### Which of the crystals of three elements has the wanted elastic constant C13

Problem: which of the 14 crystals of three elements has an elastic constant C13 of 138 GPa, to within 4 GPa? The elastic constant C13 is calculated with PET-OMat-S in UPET 0.3.1, one candidate at a time.

From earlier calculations, the volumes per atom of the candidates are as follows.

```
candidate  structure  volume per atom (Å³)
NiPtSi4         R-3m                14.949
In4CuPd         I422                20.586
ScTlTe2         R-3m                32.194
Co2NiPt         P3m1                12.346
Ta3NbC2         P3m1                14.035
TaW2N3        I4/mmm                10.915
Fe2TeSe        P-3m1                17.660
Ni6SiS2         I4mm                12.168
NbSiC2         P-4m2                12.493
Ga3As2N        I-4m2                19.135
Ni6AuHg        P-6m2                12.867
Fe2CoNi2        I4mm                11.163
ZnCuS2         P-4m2                18.918
CoNi2Pt3      P4/mmm                13.364
```

Earlier results for crystals of three elements show that those with a larger volume per atom mostly have a lower elastic constant C13. This guides the choice.

First, Ga3As2N: 54 GPa. Too low. We therefore take TaW2N3, whose volume per atom is smaller (10.915 Å³), and obtain 174 GPa. Linearly, the target corresponds to a volume per atom of about 13.381 Å³. Among the remaining crystals, CoNi2Pt3, with 13.364 Å³, is nearest. It gives 150 GPa. The linear estimate for the volume per atom is about 14.589 Å³. The nearest candidate left is NiPtSi4 (14.949 Å³), giving 131 GPa. A straight line through the last two results puts the target at a volume per atom of about 14.365 Å³. Of those left, Ta3NbC2 is nearest (14.035 Å³) and gives 137 GPa. That is close enough to the target, so this crystal is the answer.